Question: what share of Ge replaced by C gives Ge (diamond) a transverse speed of sound of 5.9 km/s, within 0.3 km/s? The runs below use PBE as implemented in GPAW. Available settings: 12.5, 50, 75 and 100 %. Calculations at other settings are not possible.

At 75 %, the result is 6.6 km/s. Too high so far. I probe 50 % to see which way the value moves, and obtain 5.1 km/s. Outcome: no suitable setting. 50 % and 75 % are neighbouring settings whose results enclose 5.9 km/s, but each misses the tolerance. Best of the two is 75 % (6.6 km/s). By linear interpolation the target would be met at about 63 %.